# Searching crystals that contain silver for a given electron mean free path at 300 K

Which of 15 crystals that contain silver has an electron mean free path at 300 K of 35.06 nm, within 1.00 nm? To answer this, the candidates are calculated one at a time with PBEsol in the unnamed plane-wave code.

Earlier calculations give the Drude plasma energy for every candidate. They are listed below.

```
candidate,structure,Drude plasma energy (eV)
CuAgSn,half-Heusler,8.3
AlAg,R-3m,8.1
Ag3Au,Pmm2,8.2
LiAg,CsCl type,7.7
AgO,P4_2/mmc,3.4
AgAu3,I4/mmm,8.2
Y3Zn2Ag,P4/mmm,3.2
Ag2RhIr,P3m1,5.7
AgAu3,Cu3Au type,7.9
LuAg,CsCl type,5.3
AgAu2Sn,P4/mmm,7.0
In2Ag,I4/mcm,8.1
InAgAuSb,P3m1,6.4
CuAgIrRu,P4mm,5.0
Ag5Sn,C2,6.3
```

The choice is guided by earlier results. For crystals that contain silver, those with a higher Drude plasma energy mostly show a longer electron mean free path at 300 K.

1. The first candidate is Ag3Au. Its electron mean free path at 300 K comes out as 36.37 nm.
2. This lies above the target. A crystal with a lower Drude plasma energy is tried next: AgAu3 (Cu3Au type), at 7.9 eV. The result is 35.13 nm.

This crystal fits. Two runs were made in all.